### The pressure at which SiS2 (P3_221) attains a given lattice parameter a

The question is at which pressure the lattice parameter a of SiS2 (P3_221) reaches 5.45 Å, within 0.01 Å. Calculations with PBEsol in VASP answer it. No settings other than 0, 1.5, 3 and 4.5 GPa were accessible to the calculations.

A first calculation at 1.5 GPa gives 5.59 Å.

Since pressure usually shortens the lattice parameters and the present value is too high, 4.5 GPa is the natural next setting. It yields 5.45 Å. This meets the target: at 4.5 GPa the value is 5.45 Å, after two runs in all.